Adjusting the strain normal to the plane of Ni7PdSiGe7 (Pm) by varying the biaxial strain in the (001) plane

We wish to determine the biaxial strain in the (001) plane that brings the strain normal to the plane of Ni7PdSiGe7 (Pm) to 2.53 %, to within 0.30 %. The calculations are made in SevenNet with SevenNet-l3i5. The calculations can be carried out only at the following settings: -1.6, -0.8, +0.8 and +1.6 %.

The first run, at -0.8 %, gives 1.32 %.

Our result is too low, and we use what is known to decide the next step. As a crystal that is stretched in a plane usually gets thinner across it, the appropriate setting is -1.6 %. With it we obtain 2.68 %.

This lies within the tolerance, and we stop the search at this point.